**Setting the uniaxial stress of TiMn2 (P6_3/mmc) by means of the strain along [1-100] under uniaxial stress**

I searched for the strain along [1-100] under uniaxial stress at which the calculated uniaxial stress of TiMn2 (P6_3/mmc) equals 5.115 GPa within 0.500 GPa. All runs used PBEsol in VASP. Only a fixed set of settings could be run, namely -3, -1.5, +1.5 and +3 %.

I began at +1.5 %, which gave 2.418 GPa.

The last result was too low, and because more stretching needs more tensile stress, the following run used +3 %. It returned 4.818 GPa.

This falls within the tolerance, and the search was complete.